The question was at which volume per atom the pressure of Se (fcc) reached 7.1 GPa, within 0.7 GPa. I answered it with calculations using BLYP in the unnamed plane-wave code. The set of settings open to calculation was 20.186, 21.105, 22.022, 22.94, 24.775 and 25.692 Å³, and nothing else.

At 21.105 Å³, the first result was 5.1 GPa.

The result so far was too low, and a smaller volume means a higher pressure. That pointed to 20.186 Å³ as the next setting, which gave 8.6 GPa.

No setting hit the target. The results for 20.186 Å³ and 21.105 Å³, which are neighbours among the available settings, bracketed 7.1 GPa, but neither was within the tolerance. The closest was 20.186 Å³ at 8.6 GPa, and a straight line between the two results reaches the target at about 20.58 Å³.